The aim is the pressure at which Mg2Si (antifluorite) has a mean nearest-neighbour distance of 2.7037 Å (tolerance 0.0030 Å). Runs were done with r2SCAN in GPAW. There are no runs outside 0, 1.5, 3 and 4.5 GPa, so intermediate settings cannot be checked.

First run, at 0 GPa: 2.7446 Å. The value so far is too high. Since pressure usually brings the atoms closer together, the next setting to try is 3 GPa, which gives 2.7021 Å. This meets the target within the tolerance. Total: two runs. If exactly 2.7037 Å is wanted, interpolating the runs gives roughly 2.89 GPa.